Candidate search for a specified bulk modulus among crystals that contain phosphorus

Calculations with PET-OMat-S in UPET were run on one candidate at a time to find which of 12 crystals that contain phosphorus had a bulk modulus of 139 GPa, within 4 GPa.

Earlier calculations had already given formation energy for every candidate. These values are listed below.

| candidate | structure | formation energy (eV/atom) |
|---|---|---|
| Ga3Sb2P | Imm2 | −0.1991 |
| Al4PN3 | Amm2 | −0.9547 |
| In5Sb2As2P | R3m | −0.1510 |
| Li3Be4AgP4 | I4mm | −0.4705 |
| Al6Sb3AsP2 | Pmm2 | −0.3159 |
| Y2AlGaP4 | Cm | −0.6773 |
| Zr2TaP3 | I4/mmm | −1.0442 |
| Al2GaAsP2 | Imm2 | −0.5126 |
| HfTiCuP3 | Pmm2 | −0.6995 |
| Zn2Pb2As3P | C2 | −0.0267 |
| Al2Ga2PN3 | Pm | −0.6374 |
| AlIn2As2P5 | R3m | −0.0412 |

In earlier results for crystals that contain phosphorus, a lower bulk modulus was mostly found where the formation energy was higher. This trend guided the search.

The first calculation, for HfTiCuP3, gave 120 GPa.

Being too low, the value called for a crystal with a lower formation energy. Al4PN3, at −0.9547 eV/atom, was chosen and gave 140 GPa.

With a result within the tolerance around the target of 139 GPa, this crystal was taken as the match after two runs.